Tuning the minimum direct gap of In6TeSe3S2 (single layer) by biaxial strain in its plane

Target: minimum direct gap of In6TeSe3S2 (single layer) at 1.466 eV ± 0.040 eV. Variable: biaxial strain in its plane. Method PBE, program VASP. Runs are available only at -1.2, 0, +1.2 and +2.4 %.

First run at 0 % gives 1.555 eV. Above target, direction unknown from one point. Second run at −1.2 % gives 1.763 eV. Further from the target after the last step. Other side, at +2.4 %, gives 1.174 eV. The results at 0 % and +2.4 % enclose the target, so +1.2 % is next. Result: 1.358 eV. The two neighbouring settings 0 % and +1.2 % bracket the target of 1.466 eV, yet both results are outside the tolerance, so the search stops here. Nearest result: 1.555 eV, for 0 %. Linear estimate of where the target would be reached: +0.5 %.

Run list, in order of execution:

```json
[
  {"strain (%)": 0, "minimum direct gap (eV)": 1.555},
  {"strain (%)": -1.2, "minimum direct gap (eV)": 1.763},
  {"strain (%)": 2.4, "minimum direct gap (eV)": 1.174},
  {"strain (%)": 1.2, "minimum direct gap (eV)": 1.358}
]
```